Control of the density of BAs (zinc blende) by biaxial strain in the (001) plane

The aim was to find the biaxial strain in the (001) plane that brings the density of BAs (zinc blende) to 5.018 g/cm³, within 0.006 g/cm³. The calculations used PBE in VASP 6.6.1. Runs can be performed at -0.5, 0, +0.5 and +1 %, and at no other setting.

We started at 0 % and obtained 5.096 g/cm³.
So far the result is too high. It is known that stretching a crystal usually lowers its density. The search therefore moves to +0.5 %. There the value is 5.058 g/cm³.
Drawing a straight line through the last two results gives about +1.03 % for the target. The closest setting available, +1 %, gave 5.020 g/cm³.
This meets the tolerance. In total, the search required three runs.